Among 13 crystals of space group P-6m2, a formation energy of −0.5358 eV/atom (tolerance 0.1000 eV/atom) is sought. Each candidate is calculated in turn with PBEsol using the unnamed plane-wave code. The table below lists the mean atomic mass already known for each candidate.

```
candidate,mean atomic mass (u)
In2AgAuO4,74.8
Mg2ZnO3,27.0
ZrWGe2,105.1
HfSiO4,45.1
CaLa3As3S,89.2
LaAlGe,79.5
TaNbSi2,82.5
ZrNb2MoN4,53.6
TiSi3O8,21.7
W3Mo2C5,80.3
Co3Cu5,61.8
Ta4NbP5,97.2
K3Au3Bi2,140.8
```

Earlier results for crystals of space group P-6m2 show that those with a higher mean atomic mass mostly have a higher formation energy. This guides the choice.

The search starts with ZrWGe2, which gives −0.0226 eV/atom. Since the value is above the target, a candidate with a lower mean atomic mass follows: CaLa3As3S, at 89.2 u. Result: −1.3136 eV/atom. The straight line through the last two results reaches the target at a mean atomic mass of about 98.8 u, and Ta4NbP5 (97.2 u) is closest among those left. It gives −1.0405 eV/atom. After three runs, no match was found. The results so far and the rule that guided the search place the wanted mean atomic mass between 97.2 u and 105.1 u, and no untried candidate falls in that range. The closest result was that of Ta4NbP5, at −1.0405 eV/atom.